Finding a crystal with a given elastic constant C11 among crystals that contain oxygen

For 10 crystals that contain oxygen, the aim was to find one with an elastic constant C11 of 185.81 GPa, within 5.00 GPa. The elastic constant C11 was obtained one candidate at a time, with PW91 in SIESTA.

The table below gives the formation energy for each candidate, as obtained in earlier calculations.

| candidate | structure | formation energy (eV/atom) |
|---|---|---|
| NaTiO3 | P4mm | −2.401 |
| TaInO2 | P-6m2 | −1.917 |
| Ba2SnPbO6 | P4/mmm | −2.044 |
| Li2TiWO6 | R3 | −2.564 |
| BaCaTi2O6 | P4mm | −3.359 |
| ScInO3 | R3c | −2.606 |
| SrTi2PbO6 | Fm-3m | −2.967 |
| Mg2ZnCdO4 | P4mm | −1.989 |
| Sr2NbSnO6 | P4/mmm | −2.593 |
| ZnO | wurtzite | −1.510 |

Earlier results for crystals that contain oxygen show that those with a higher formation energy mostly have a lower elastic constant C11, and this was used to guide the choice of candidates.

For Mg2ZnCdO4, the first candidate, the elastic constant C11 came out as 254.37 GPa.

Too high a result was obtained, and the next candidate, ZnO, was picked for its higher formation energy of −1.510 eV/atom. Its result is 187.24 GPa.

The tolerance is met, so this is the crystal that was being looked for.